**The strain along [0001] under uniaxial stress at which GaInAsP (R3m) reaches the wanted volume per atom**

Our aim was to tune the strain along [0001] under uniaxial stress until the volume per atom of GaInAsP (R3m) came within 0.02 Å³ of 24.48 Å³. All runs were done in VASP with r2SCAN. The runs were limited to -0.75, 0, +0.75 and +1.5 %, so no other settings were available to us.

At 0 %, the result is 24.26 Å³. Our current value is too low. From physics we expect that stretching a crystal usually gives it more volume. Following that, we chose +0.75 %, and it gave 24.36 Å³. Drawing a straight line through the last two results puts the target near +1.65 %, so we ran the closest available setting, +1.5 %, and got 24.47 Å³. That lies within the tolerance of the target, so no more runs are needed.

All of the runs described so far are summarised in the table below, in the order in which they were made.

| strain (%) | volume per atom (Å³) |
|---|---|
| 0 | 24.26 |
| 0.75 | 24.36 |
| 1.5 | 24.47 |